The aim is to identify, among 11 crystals that contain scandium, one whose formation energy equals −3.2008 eV/atom within 0.1000 eV/atom. Each candidate is calculated separately in VASP using r2SCAN. Earlier calculations provide the mean nearest-neighbour distance for every candidate, as given in the following table.

```
candidate   structure  mean nearest-neighbour distance (Å)
ScCdGe         P6_3mc                                2.794
ScCuTe2          P3m1                                2.654
LaScAl2O6       I-42m                                1.975
YScGa2N4         R-3m                                2.213
Sc2BeP2S        P-6m2                                2.310
CsKScAgCl6      F-43m                                2.748
Sc2CdSnO6       P-6m2                                2.049
ScBO3            R-3c                                1.530
ScZn4AlO7    P6_3/mmc                                1.950
Sc4Te3Se         C2/m                                2.827
NaScSn2O6      P4/mmm                                2.145
```

Earlier results for crystals that contain scandium show that those with a larger mean nearest-neighbour distance mostly have a higher formation energy. This trend guides the choice of the next candidate.

1. For the first candidate, ScCdGe, the calculation yields −0.3614 eV/atom.
2. With the value too high, ScZn4AlO7 is chosen next for its smaller mean nearest-neighbour distance of 1.950 Å. The calculation returns −2.4050 eV/atom.
3. From the last two results, a linear estimate suggests a mean nearest-neighbour distance of about 1.621 Å. The nearest candidate still available is ScBO3, with a mean nearest-neighbour distance of 1.530 Å. It returns −3.3057 eV/atom.

The search ends here without a match. Judging by the results obtained so far and by the rule that guided the search, the crystal sought should have a mean nearest-neighbour distance between 1.530 Å and 1.950 Å, yet none of the candidates not yet computed falls within that interval. The closest value found was that of ScBO3, at −3.3057 eV/atom.